The task is to find the biaxial strain in the (001) plane at which HfCl4 (P2/c) has an in-plane stress of -0.3 GPa, within 0.1 GPa, using rev-vdW-DF2 in VASP 6.6.1. Calculations are available only at -2, -1, +1 and +2 %.

The search starts at +1 %, which gives 0.2 GPa. So far the result is too high, and more stretching needs more tensile stress. The search therefore continues with -1 %, giving -0.3 GPa. That lies close enough to the target of -0.3 GPa, and the search stops here.